Locating the strain along [100] under uniaxial stress at which K2TaNbO6 (P4/mmm) reaches a set volume per atom

Using the unnamed code with LDA, we vary the strain along [100] under uniaxial stress for K2TaNbO6 (P4/mmm) until its volume per atom comes to 12.756 Å³, within 0.020 Å³. The setting can take the values 0, +1.5, +3 and +4.5 %, and runs at intermediate settings are not possible.

We start at 0 % and obtain 12.351 Å³.

The value so far is too low. Since stretching a crystal usually gives it more volume, the next run moves to +1.5 %. It gives 12.483 Å³.

From the last two runs, a linear estimate gives +4.6 %. At +4.5 %, the closest available setting, the result is 12.750 Å³.

The result is close enough to 12.756 Å³, and no further runs are needed.